**Which biaxial strain in the (0001) plane yields the wanted elastic constant C12 in BeO (wurtzite)**

Which biaxial strain in the (0001) plane gives BeO (wurtzite) an elastic constant C12 of 138.94 GPa? A deviation of up to 2.00 GPa is accepted. The elastic constant C12 is calculated with PBEsol in Quantum ESPRESSO. The available settings are -1.5, -1, -0.5 and 0 %. No others can be computed.

At -1 %, the result is 144.24 GPa.
This is too high. With a single run the direction is unknown, so we test -0.5 % and get 135.57 GPa.
No available setting works. The results for -1 % and -0.5 % straddle the target of 138.94 GPa, yet neither is within the tolerance. We report -0.5 %, which gives 135.57 GPa. A linear estimate places the target at about -0.69 %.